Out of 12 crystals that contain silver, I wanted one whose Fermi velocity came to 7.146 ×10⁵ m/s within 0.400 ×10⁵ m/s. I ran PBE calculations in GPAW 26.7.0, one candidate after another. Before these runs, the structures had already been relaxed with PBEsol. Each candidate's mean atomic mass was known in advance and is given here.

| candidate | mean atomic mass (u) |
|---|---|
| InAgAu2 (F-43m) | 154 |
| Na2AgN (P4/mmm) | 42 |
| CoAg3 (Pmmm) | 96 |
| Cu2AgPt (C2/m) | 108 |
| AgSe (zinc blende) | 93 |
| AgAuPt2 (Pmm2) | 174 |
| Co2AgIr (P4/mmm) | 104 |
| AgW (Cmme) | 146 |
| CoAg (R-3m) | 83 |
| Al2CuAg (Pmm2) | 56 |
| AgAu (WC type) | 152 |
| AgAu2Sb (P-6m2) | 156 |

I relied on a trend seen in earlier results for crystals that contain silver: a higher mean atomic mass mostly came with a higher Fermi velocity.

The search began with AgAu2Sb, for which I got 8.397 ×10⁵ m/s. Too high, so I moved to a lower mean atomic mass and tried AgAu, whose mean atomic mass is 152 u. The result was 12.809 ×10⁵ m/s. The step to AgAu led away from the target, against expectation, so the mean atomic mass did not tell the whole story. The search continued. Since the value was too high, I went for CoAg, with a lower mean atomic mass of 83 u. It came out at 3.461 ×10⁵ m/s. Joining the last two results with a straight line gave about 110 u for the mean atomic mass needed. I picked Cu2AgPt (108 u), the nearest one left, and got 7.185 ×10⁵ m/s. The result was within the tolerance, so the search among the crystals ended here after four runs.